To answer at which biaxial strain in the (110) plane the density of Ga2CdSe4 (I-4) reaches 5.19 g/cm³ within 0.01 g/cm³, runs with PBEsol in VASP are carried out. Within this work, runs are possible at -1, 0, +1 and +2 % and at no other settings.

The first run, at +1 %, gives 5.26 g/cm³.

It is known that stretching a crystal usually lowers its density. With the present value too high, the next run therefore uses +2 %, which yields 5.19 g/cm³.

Here the tolerance is met, and the search stops after two runs in total.